Our question: among 9 crystals of space group P4/mmm, which one has a bulk modulus of 25 GPa, to within 5 GPa? Each candidate is calculated separately with AM05 in SIESTA. The following table collects the volume per atom of each candidate from earlier calculations.

<table>
<tr><th>candidate</th><th>volume per atom (Å³)</th></tr>
<tr><td>Y2PS</td><td>21.2</td></tr>
<tr><td>LiInS</td><td>22.0</td></tr>
<tr><td>MgZr2N3Cl</td><td>13.6</td></tr>
<tr><td>TaMoC2</td><td>10.5</td></tr>
<tr><td>LiInSe</td><td>25.5</td></tr>
<tr><td>HfSF2</td><td>20.5</td></tr>
<tr><td>Ba2ZrSnO6</td><td>14.5</td></tr>
<tr><td>Pb2SeS</td><td>27.8</td></tr>
<tr><td>LiInO</td><td>13.5</td></tr>
</table>

Earlier results tell us something helpful about crystals of space group P4/mmm: those with a larger volume per atom mostly have a lower bulk modulus. We let this guide the search. The first candidate is Ba2ZrSnO6, and its bulk modulus comes out as 146 GPa. The result is above the target. Following the rule of thumb, we move to a larger volume per atom and choose LiInS (22.0 Å³), which gives 32 GPa. To bring the value down toward the target, we try LiInSe, with a larger volume per atom of 25.5 Å³. The result is 26 GPa. This is within the tolerance of the target, so this crystal is the one we were looking for.